**Adjusting the biaxial strain in the (110) plane to set the in-plane stress of KNbO3 (P4mm)**

To determine at which biaxial strain in the (110) plane the in-plane stress of KNbO3 (P4mm) comes to 2.227 GPa (within 0.500 GPa), we performed a series of PBEsol calculations with VASP 6.6.1. Runs can be carried out only at -2, -1, +1 and +2 %, with no intermediate settings.

Starting at -2 %, we obtain -5.736 GPa. So far the value is too low. It is known that more stretching needs more tensile stress, and the search therefore continues with +1 %, for which we obtain 2.376 GPa. This agrees with the target of 2.227 GPa within the tolerance, and the search therefore ends here. Interpolation between the runs places the setting for exactly 2.227 GPa at roughly +0.94 %.